We searched for the biaxial strain in its plane that brought the minimum direct gap of Hf3TiSe7S (single layer) to 0.82 eV, to within 0.02 eV, using LAK calculations in VASP 6.6.1. The structures used here had first been relaxed with PBEsol. Only a fixed set of settings was available for the simulations: 0, +1, +2 and +4 %.

A first calculation at 0 % yielded 0.51 eV.

The first run had used the setting at one end of the range, and its value came out too low. That left only settings on one side, so the next run used +1 %, which gave 0.61 eV.

According to a linear estimate from the last two points, the target lay at about +3.1 %. The run at +4 %, the nearest setting, gave 0.83 eV.

That was close enough to 0.82 eV, and the search ended after three runs.

The following table gathers the runs described so far, from first to last.

```
strain (%)  minimum direct gap (eV)
0                              0.51
1                              0.61
4                              0.83
```